## Tuning the uniaxial stress of ZrO2 (Pca2_1) by strain along [010] under uniaxial stress

The uniaxial stress of ZrO2 (Pca2_1) is to reach -8.858 GPa, within 0.900 GPa, by a suitable choice of strain along [010] under uniaxial stress. Calculations with PBE in CP2K 2026.2 find it. Only the settings -3, -1.5, +1.5 and +3 % can be used for runs.

Run 1, at +1.5 %, gives 4.611 GPa. With the value too high and given that more stretching needs more tensile stress, the search moves to -3 %. Result: -8.444 GPa. This is within the tolerance, and the search stops here, after two runs.